Candidates for a given density among crystals with the cubic perovskite structure

It is to be found which of 9 crystals with the cubic perovskite structure reaches a density of 3.8 g/cm³ to within 0.1 g/cm³. For this, PBEsol+U calculations in VASP are run on one candidate at a time. For all candidates, the mean atomic mass is known in advance. The values are given in the following table.

| candidate | mean atomic mass (u) |
|---|---|
| BaTiO3 | 46.64 |
| LuVO3 | 54.78 |
| CaTiO3 | 27.19 |
| MoPbO3 | 70.23 |
| PbTiO3 | 60.61 |
| CsZnF3 | 51.06 |
| BaSnO3 | 60.81 |
| SrTiO3 | 36.70 |
| CaMoO3 | 36.80 |

The selection is guided by a trend seen in earlier results for crystals with the cubic perovskite structure: where the mean atomic mass is higher, the density is mostly higher as well.

A first calculation was made for SrTiO3, giving 5.0 g/cm³. The last result lies above the target, which points to a crystal with a lower mean atomic mass. CaTiO3, at 27.19 u, produces 3.9 g/cm³. This is the crystal that was looked for, and no further candidates are examined. In total, two runs were required.